Screening crystals with the fluorite structure for a target Fermi velocity

Which of 9 crystals with the fluorite structure has a Fermi velocity of 8.05 ×10⁵ m/s, within 0.40 ×10⁵ m/s? We calculate the Fermi velocity for one candidate at a time with WC in Quantum ESPRESSO. For each candidate, the volume per atom is known from earlier calculations. The table shows these values.

```
candidate,volume per atom (Å³)
CoMo2,15.253
AuSn2,25.034
NiSi2,13.144
ZnIn2,22.990
ZnGa2,17.777
IrSi2,15.353
CoSi2,12.560
AlMo2,17.209
RuSi2,14.971
```

For crystals with the fluorite structure, earlier results link the two properties. Those with a larger volume per atom mostly have a higher Fermi velocity. The next candidate is chosen on this basis.

The first candidate is CoMo2. Its Fermi velocity comes out as 3.35 ×10⁵ m/s.

Below the target, so we move to a larger volume per atom. ZnIn2 has 22.990 Å³ and gives 13.40 ×10⁵ m/s.

A straight line through the last two results points to a volume per atom of about 18.871 Å³. So ZnGa2, with 17.777 Å³, is next. This gives 13.24 ×10⁵ m/s.

Too high. We pick a candidate with a smaller volume per atom, IrSi2 (15.353 Å³). The result is 8.20 ×10⁵ m/s.

This crystal is the match. The search took four runs.